The question is which of 8 films that contain sulfur has an electron affinity of 4.53 eV, within 0.05 eV. The electron affinity is calculated with PBE in GPAW, one candidate after the other. Structure relaxation was done with PBEsol prior to the calculations listed here. The following table gives the known band gap of the candidates. All values are from earlier calculations.

```
candidate         crystal structure                     film  band gap (eV)
Hg3SeS2(100)                  I-4m2                    6.3 Å           0.80
Bi2Sb2Te3S3(010)                 Cm                    4.1 Å           1.47
BiSI(010)                      Pnma                    6.2 Å           1.37
Pb2SeS(11-20)                  P3m1                    7.6 Å           1.62
Hg2SeS(11-20)                  P3m1                    6.4 Å           1.29
Al6SeC3S2(10-10)                  –  10 Å, Al at the surface           1.57
NaBiS2(010)                    Fdd2                   11.6 Å           0.91
Al2GaInS6(010)                   Cm                    5.5 Å           1.84
```

The choice follows a trend seen in earlier results for films that contain sulfur. When the band gap is larger, the electron affinity is mostly smaller. Candidate 1 is Hg2SeS(11-20), with a result of 4.33 eV. The result is below the target. Next is NaBiS2(010), whose band gap is smaller, at 0.91 eV. It gives 3.95 eV. The result for NaBiS2(010) moved away from the target, against the rule of thumb. So band gap is not all that counts. The search goes on. We are below the target, so I chose Hg3SeS2(100), which has a smaller band gap (0.80 eV). The calculation gives 4.55 eV. This is the crystal the search looked for.